I sought, among 11 crystals that contain selenium, a crystal with a transverse speed of sound of 1.40 km/s within 0.04 km/s. The transverse speed of sound was computed with PBEsol in the unnamed plane-wave code, one candidate at a time. For each candidate I already have the mean nearest-neighbour distance from previous calculations, which the following table lists.

```
candidate,mean nearest-neighbour distance (Å)
Zn3Te2Se (I-4m2),2.55
Cu3AsSeS3 (R3m),2.27
LiAl3As2Se2 (P-4m2),2.44
In2Ag2Te3Se (Fmm2),2.66
Hg4SeS3 (Pmm2),2.56
Zn6TeSe3S2 (P2),2.42
BeCu2GeTe3Se (P1),2.37
MgCdSeS (P3m1),2.50
Na3TaSe3S (R3m),2.52
MgZnSe2 (R3m),2.47
Zn6Se5S (R3),2.39
```

For crystals that contain selenium, previous results indicate that the transverse speed of sound is mostly lower when the mean nearest-neighbour distance is larger. This tells me which candidate to take next.

The search starts with LiAl3As2Se2. Its transverse speed of sound is 2.63 km/s. As the value is too high, I went on to Hg4SeS3, whose mean nearest-neighbour distance of 2.56 Å is larger. The calculation gives 1.40 km/s. This is the crystal I was looking for, so the search ends here, after two runs.